At which biaxial strain in the (0001) plane does the band gap of GaAlN2 (P3m1) come to 2.413 eV, within 0.030 eV? We answer this with PBEsol calculations in VASP 6.6.1. Calculations are available only at 0, +1.5, +3 and +4.5 %.

Starting at +1.5 %, we obtain 2.648 eV. With the value too high and only one point available, the direction is unclear. A second run at 0 % gives 2.740 eV.

Drawing a straight line through the last two results gives about +5.3 % for the target. At +4.5 %, the nearest setting available, the result is 2.159 eV. A straight line through the last two runs reaches the target at about +2.5 %. The nearest available setting, +3 %, gives 2.400 eV. The result meets the target of 2.413 eV within the tolerance, ending the search after four runs.